**Biaxial strain in the (0001) plane as a handle on the density of Al2O3 (R-3)**

The goal is to find the biaxial strain in the (0001) plane at which the density for Al2O3 (R-3) comes to 3.810 g/cm³, within 0.007 g/cm³. I ran PBEsol calculations in VASP at several settings. Runs are limited to -0.8, 0, +0.8 and +1.6 %, and no other settings are available.

The first setting tried is +0.8 %, which gives 3.716 g/cm³. As the value is too low and stretching a crystal usually lowers its density, the search shifts to -0.8 %. That run gave 3.810 g/cm³. This one is inside the tolerance, which ends the search.